Which pressure gives ZnS (wurtzite) a bulk modulus of 89 GPa? A result within 2 GPa counts as a hit. Runs are made with PET-OMAD-S in UPET. Settings in between cannot be run. The allowed settings are 0, 2.5, 5 and 10 GPa.

At 0 GPa, the first run gives 75 GPa. The first run used the setting at one end of the range, and its result was too low. Only settings on one side of it are left. The next run uses 5 GPa. It gives 98 GPa.

The last two runs give a linear estimate of about 3.0 GPa. The nearest available setting is 2.5 GPa. There we get 88 GPa. The tolerance is met. The search took three runs in total.